Wanted is the biaxial strain in the (111) plane at which the maximum atomic spin moment of MnGaNi2 (Heusler) comes to 3.37 μB, give or take 0.01 μB. The answer comes from calculations with PBEsol in VASP. Runs are possible only at 0, +1.5, +3 and +4.5 %.

The search starts at +4.5 %. The result is 3.41 μB. The first run used a setting at one end of the range. Its value was too high. Only settings on one side remain. The next run uses +3 %. It gives 3.37 μB. This lies within the tolerance. The search ends after two runs.